# Tuning the ionisation energy of MgC2 (I4/mmm) by varying the thickness of a film with (001) faces

Here it is shown how the thickness of a film with (001) faces can be found at which the ionisation energy of MgC2 (I4/mmm) equals 6.981 eV to within 0.004 eV. Each run is a calculation with r2SCAN in VASP 6.6.1. Calculations can be run only at the following settings: 8.4, 11.2, 14.1 and 16.9 Å.

A value of 7.064 eV is found in the first run, which is made at 8.4 Å. A value that is too high was found at the first setting, which lies at the edge of the available range. All remaining candidates are on one side of it. 14.1 Å is therefore chosen, and the result is 7.010 eV. Since the last step was in the right direction but too short, the next run is made at 16.9 Å, further along. It gives 6.981 eV. This is within the tolerance, so the search is complete.